### Setting the band gap of Na6AsPO8 (P23) by adjustment of the pressure

At what pressure does the band gap of Na6AsPO8 (P23) come to 4.3 eV, within a tolerance of 0.1 eV? This is settled by calculations at the r2SCAN level in VASP. Calculations are, however, available only at 0, 2.5, 5 and 7.5 GPa, so the answer must be drawn from these settings alone.

At 7.5 GPa, the calculation yields 4.6 eV.

At the extreme setting tried first, the value came out too high. This leaves only the settings on one side of it, and of these 2.5 GPa is the next to be tried, yielding 4.3 eV. The result lies within the tolerance, so no further runs are needed.